### Which of the crystals of space group I-4 that contain oxygen has the wanted band gap

The question was which of 8 crystals of space group I-4 that contain oxygen reaches a band gap of 3.90 eV within 0.09 eV, and we answered it by calculating one candidate at a time with AM05 in SIESTA. For each candidate the volume per atom is already known from earlier calculations:

| candidate | volume per atom (Å³) |
|---|---|
| Ga2CdO4 | 14.47 |
| KLaZrTiO6 | 12.73 |
| ZrHfSiGeO8 | 10.07 |
| BBiO4 | 13.66 |
| BAsO4 | 11.42 |
| LaLuNb2O8 | 12.83 |
| ZrHfTiSiO8 | 10.16 |
| LaScNb2O8 | 12.33 |

For crystals of space group I-4 that contain oxygen, earlier results show a smaller band gap mostly where the volume per atom is larger, so this trend guides the search.

A first calculation for KLaZrTiO6 yields a band gap of 2.60 eV. This is too low, so we turned to a crystal with a smaller volume per atom: BAsO4, whose volume per atom is 11.42 Å³, gives 4.29 eV. This is too high, so we turned to a crystal with a larger volume per atom: LaScNb2O8, whose volume per atom is 12.33 Å³, gives 3.37 eV. Taken together, the results so far and the rule guiding the search place the wanted crystal at a volume per atom between 11.42 Å³ and 12.33 Å³, but none of the remaining untried candidates falls in that range. The closest result was that of BAsO4, at 4.29 eV, so the search ends here after three runs without a match.